Target: a volume per atom of 12.531 Å³, within 0.700 Å³. Candidates: 12 crystals that contain indium. Method: r2SCAN in GPAW, one crystal per run.

For each candidate the mean atomic mass is known in advance. The values are as follows.

```
candidate       structure  mean atomic mass (u)
MgIn2S4            spinel                  54.6
Y6ScInN8             P2/m                  50.3
Ga2InAs3           Cmc2_1                  79.8
In5Sb2As3              C2                 104.2
InAlN2              P-4m2                  42.5
In2Pt        antifluorite                 141.6
Al2In           CdI2 type                  56.3
Ga4In2SbAs5          P3m1                  83.7
In2CdTe4              I-4                 121.8
Ga3In5Te8              C2                 112.8
In2Ag3Sn           P4/mmm                 112.0
AlIn3AsP3            P3m1                  67.4
```

Among crystals that contain indium, a higher mean atomic mass has mostly gone with a larger volume per atom in earlier results, and this guides which candidate to try next. The calculation for Ga3In5Te8, our first candidate, returns 31.692 Å³. Too high. We move to a crystal with a lower mean atomic mass, namely InAlN2 (42.5 u), which gives 12.805 Å³. This crystal meets the target of 12.531 Å³ within the tolerance, so it is the one we were looking for, found after two runs.